Using r2SCAN in VASP, the maximum zone-centre phonon frequency without LO shift is calculated for one candidate after another, in order to find which of 8 crystals of the NiAs type that contain tin reaches 184 cm⁻¹ within 3 cm⁻¹. Earlier calculations give the following values of volume per atom for the candidates.

```
candidate  volume per atom (Å³)
AgSn                      23.17
SnSe                      27.73
InSn                      28.99
AuSn                      22.86
PtSn                      20.23
PdSn                      20.19
NiSn                      17.03
CuSn                      18.64
```

The choice is guided by earlier results for crystals of the NiAs type that contain tin: where the volume per atom is larger, the maximum zone-centre phonon frequency without LO shift mostly takes a smaller value. The search begins with SnSe. Its maximum zone-centre phonon frequency without LO shift is calculated to be 151 cm⁻¹. As the value falls short of the target, the next candidate should have a smaller volume per atom. This is AgSn, at 23.17 Å³, which gives 183 cm⁻¹. As this agrees with the target value of 184 cm⁻¹ within the tolerance, this crystal is the one sought.